Volume per atom screening across crystals of the Cu3Au type that contain phosphorus

The task is to find which of 16 crystals of the Cu3Au type that contain phosphorus has a volume per atom of 18.58 Å³, within 0.60 Å³. Single-candidate runs with PBE in the unnamed code are used. Each candidate is listed with its mean atomic mass, which is already known.

| candidate | mean atomic mass (u) |
|---|---|
| Sr3P | 73.46 |
| Ga3P | 60.04 |
| CuP3 | 39.12 |
| Ca3P | 37.80 |
| Sb3P | 99.06 |
| ZrP3 | 46.04 |
| FeP3 | 37.19 |
| PbP3 | 75.03 |
| GaP3 | 40.66 |
| Ru3P | 83.55 |
| AlP3 | 29.98 |
| PTe3 | 103.44 |
| BeP3 | 25.48 |
| MoP3 | 47.22 |
| BP3 | 25.93 |
| Si3P | 28.81 |

For crystals of the Cu3Au type that contain phosphorus, earlier results indicate that the volume per atom is mostly larger when the mean atomic mass is higher. This is used to select candidates. Starting with Si3P gives 14.67 Å³. Below target, so the next choice is MoP3, with a higher mean atomic mass of 47.22 u. It yields 14.30 Å³. With MoP3, the result moved away from the target instead of toward it. The mean atomic mass alone does not decide, and the search is continued. Since the result falls short of the target, the search turns to Ga3P, whose mean atomic mass is higher, at 60.04 u. Its result is 18.37 Å³. This is within the tolerance of the target, so this crystal is the one sought.